AlIn2AsP2 (P3m1): setting the minimum direct gap through the choice of pressure

I searched for the pressure that gives AlIn2AsP2 (P3m1) a minimum direct gap of 0.64 eV, accepting a deviation of 0.02 eV. All runs used PBEsol with Quantum ESPRESSO 7.5. The available settings are limited to 0, 1.5, 3 and 6 GPa, so the answer has to be taken from among these.

At 1.5 GPa, the calculation gives 0.69 eV.

That is too high, and a single run does not show which way to go, so the next run was at 6 GPa. It gave 0.96 eV.

A straight line through the last two runs reaches the target at about 0.7 GPa. The nearest available setting is 0 GPa, which gave 0.58 eV.

The search ends without a suitable setting. The target of 0.64 eV lies between the results for 0 GPa and 1.5 GPa, which are neighbouring settings, but neither result falls within the tolerance. The closer of the two is 1.5 GPa, with 0.69 eV. A linear interpolation between the two results reaches the target at roughly 0.8 GPa.